Calculations with PBEsol, run in Quantum ESPRESSO 7.5, are used to find the biaxial strain in the (010) plane at which Si3SnO8 (Immm) has a density of 5.25 g/cm³ to within 0.02 g/cm³. The choice of setting is confined to -3, -1.5, 0, +1.5 and +3 %.

The first run, at -3 %, gives 5.38 g/cm³.

-1.5 % is chosen next because the value is too high and stretching a crystal usually lowers its density. It gives 5.25 g/cm³. That meets the target of 5.25 g/cm³ within the tolerance, and the search stops after two runs.